**Finding the pressure that gives NiSi2 (fluorite) the wanted maximum zone-centre phonon frequency without LO shift**

To find out at which pressure the maximum zone-centre phonon frequency without LO shift of NiSi2 (fluorite) equals 359.91 cm⁻¹ within 3.00 cm⁻¹, a series of PBE runs was made in Quantum ESPRESSO. We only have calculations at 0, 4, 8, 12 and 16 GPa, so those are the settings to choose from.

Starting at 0 GPa, we get 313.81 cm⁻¹.

At the end of the range, the first run gave a value that is too low. That leaves settings on one side only. Next is 4 GPa, which gives 330.27 cm⁻¹.

The last two points, joined by a straight line, hit the target at about 11.2 GPa. At 12 GPa, the nearest setting on offer, the result is 358.41 cm⁻¹.

This is close enough to the target of 359.91 cm⁻¹, and the search ends after three runs.